### Finding the biaxial strain in the (0001) plane that gives GeC (R-3m) a chosen band gap

The question is at which biaxial strain in the (0001) plane the band gap of GeC (R-3m) reaches 0.620 eV, within 0.040 eV. We answer it with GLLB-SC calculations in GPAW 26.7.0. The calculations used structures that had first been relaxed with PBEsol. Keep in mind that calculations are possible at -2.4, -1.2, 0, +1.2 and +2.4 % and at no other settings.

Run 1 is made at 0 %. Result: 0.845 eV. The result lies above the target. Since one run gives no direction, we probe at −1.2 % and get 0.618 eV. The target is reached within the tolerance after two runs, and the search is complete.